We ask which of 12 crystals of space group Pmmm has a mean nearest-neighbour distance of 2.606 Å, within 0.040 Å, and calculate the mean nearest-neighbour distance one candidate at a time with PBEsol in VASP 6.6.1. Each candidate comes with a known mean atomic mass, listed below.

\begin{tabular}{lr}
\hline
candidate & mean atomic mass (u) \\
\hline
MnAlNiIr & 83.21 \\
SrCaZrPtO6 & 51.00 \\
Mn2Zn4FePt & 77.79 \\
GeSnTe2 & 111.63 \\
LiLaCdSbAs & 90.99 \\
Cs2Pb2I3Cl3 & 116.73 \\
Zr2TiNbN4 & 47.41 \\
MgCd3O4 & 53.19 \\
YSc2AlN4 & 32.73 \\
Zr2SiGeSe8 & 76.24 \\
Mn2NiPt & 90.91 \\
ZnFeNi2 & 59.65 \\
\hline
\end{tabular}

Earlier results for crystals of space group Pmmm show that those with a higher mean atomic mass mostly have a larger mean nearest-neighbour distance. This guides the choice of candidates. ZnFeNi2 comes first and gives 2.476 Å. Too low. The next candidate, Zr2SiGeSe8, has a higher mean atomic mass (76.24 u) and yields 2.532 Å. From a linear estimate, the target lies at a mean atomic mass of about 98.16 u. Among the candidates left, LiLaCdSbAs is closest with 90.99 u, giving 2.850 Å. A linear estimate from the last two results suggests a mean atomic mass of about 79.67 u. Among those left, Mn2Zn4FePt is nearest, at 77.79 u. Its result is 2.606 Å. It is the crystal the search is after, so no further candidate is checked.